Ti2GaC (P6_3/mmc): setting the mean nearest-neighbour distance with the shear strain between [0001] and [11-20]

Using PBEsol in VASP, we look for the shear strain between [0001] and [11-20] that brings the mean nearest-neighbour distance of Ti2GaC (P6_3/mmc) to 2.262 Å, with a tolerance of 0.002 Å. The available settings are limited to 0, +1.8, +3.6 and +5.4 %.

Starting at 0 %, the result is 2.272 Å. The first run already used a setting at one end of the range, and its result came out too high. That leaves only the settings on one side, so the next run uses +1.8 %, which gives 2.261 Å.

The result is close enough to the target, so we are done after two runs. An interpolation between the runs puts exactly 2.262 Å at about +1.64 %.